We want to find the pressure at which WS2 (P6_3/mmc) has a band gap of 0.81 eV, to within 0.01 eV, using r2SCAN in GPAW. Before these calculations, all structures were relaxed with PBE+D3(BJ). Because runs can only be done at 0, 1, 2 and 3 GPa, the question has to be settled at one of these settings.

Starting from 0 GPa, the result is 0.99 eV. Since the extreme setting we began with gave a value that was too high, the search could only proceed in one direction. Running 2 GPa next gave 0.86 eV. From a straight line through the previous two points, the target should lie at roughly 2.8 GPa. Running at the nearest setting, 3 GPa, gives 0.80 eV. This lies within the tolerance of the target, so the search ends here, after three runs.